**Finding the pressure that gives GaB7N8 (Imm2) the wanted volume per atom**

At which pressure does the volume per atom of GaB7N8 (Imm2) reach 9.614 Å³, within 0.020 Å³? We answer this with calculations using r2SCAN+D4 in VASP. We can only run the calculations at the following settings: 0, 0.5, 1 and 1.5 GPa. Values in between are not available.

Our first run is at 0 GPa. It gives 9.773 Å³. Our result is too high, so we need to move the setting. We know that pressure lowers the volume per atom. That points us to 0.5 GPa, which gives 9.626 Å³. We have hit the target of 9.614 Å³ closely enough, so no more runs are needed. In total the search took two runs.